**Finding a crystal with a given band gap among crystals that contain gallium**

The question is which of 10 crystals that contain gallium has a band gap of 4.6 eV. A tolerance of 0.2 eV is allowed. Each candidate is calculated one at a time with HSE06 in the unnamed plane-wave code. Before these calculations, the structures had been relaxed with PBEsol. For every candidate, the mean atomic mass is already known. It is listed below.

```json
[
  {"candidate": "ScGa3O6", "structure": "Cm", "mean atomic mass (u)": 35.0},
  {"candidate": "ScAl3Ga4O12", "structure": "P1", "mean atomic mass (u)": 29.8},
  {"candidate": "GaInBiSb", "structure": "R3m", "mean atomic mass (u)": 128.8},
  {"candidate": "Al2GaCo3", "structure": "P4/mmm", "mean atomic mass (u)": 50.1},
  {"candidate": "GaGeBiSe4", "structure": "I-4m2", "mean atomic mass (u)": 95.3},
  {"candidate": "GaCuTe2", "structure": "I4_1/amd", "mean atomic mass (u)": 97.1},
  {"candidate": "Ga3InO6", "structure": "R3", "mean atomic mass (u)": 42.0},
  {"candidate": "NbGaPb2O6", "structure": "Amm2", "mean atomic mass (u)": 67.3},
  {"candidate": "Ga3AlN4", "structure": "R-3m", "mean atomic mass (u)": 36.5},
  {"candidate": "Ga2CuO4", "structure": "spinel", "mean atomic mass (u)": 38.1}
]
```

We limit the rule to crystals that contain gallium. For these, earlier results show that a higher mean atomic mass mostly means a smaller band gap. The next candidate is chosen accordingly.

1. First candidate: Ga2CuO4, with a band gap of 0.0 eV.
2. The value falls short of the target. We pick a lower mean atomic mass. ScAl3Ga4O12 has 29.8 u and yields 5.0 eV.
3. The linear estimate from the last two results is a mean atomic mass of about 30.5 u. The closest remaining candidate is ScGa3O6, with 35.0 u. Its result is 4.6 eV.

The result meets 4.6 eV. So this crystal is the answer.